**Al2CoNi (P2_1): thickness of a film with (001) faces required for a target work function**

For Al2CoNi (P2_1), the thickness of a film with (001) faces giving a work function of 4.49 eV within 0.01 eV is located with r2SCAN calculations in VASP 6.6.1. Runs exist for 4.6, 9.1, 13.7 and 18.3 Å and for no other setting.

The calculation at 4.6 Å comes first and gives 4.24 eV.

The first run, at the limit of the available settings, gave too low a value. Only the settings on one side are left, and 13.7 Å is tried next: 4.48 eV.

At 13.7 Å, the result of 4.48 eV meets the target. The search took two runs.